Finding the pressure that gives BaSe (rock salt) a chosen band gap

The aim is to find the pressure that brings the band gap of BaSe (rock salt) to 2.00 eV, to within 0.01 eV. Each run is a calculation with TPSS in VASP 6.6.1. Calculations are available only at 0, 1, 2 and 4 GPa.

A first run at 0 GPa yields 2.09 eV. The search began at the end of the range of settings, where the result came out too high. This leaves settings on one side only. With 1 GPa the calculation gives 2.05 eV. A linear estimate from the two latest runs gives about 2.2 GPa. Running at 2 GPa, the closest available setting, yields 2.00 eV. This meets the target: at 2 GPa the value is 2.00 eV, close enough to 2.00 eV. The search took three runs.